We want the volume per atom of MnSi (P2_13) at 11.34 Å³, within 0.02 Å³, and need the strain along [110] under uniaxial stress that gets us there. Method: PBEsol, program: VASP 6.6.1. The available settings are limited to -2.4, -1.2, 0, +1.2 and +2.4 %, and the answer must be sought among these.

The first run, at +1.2 %, gives 11.25 Å³. The value so far is too low. Since stretching a crystal usually gives it more volume, the next run uses +2.4 %, which gives 11.33 Å³. That matches 11.34 Å³ within the tolerance. Search finished.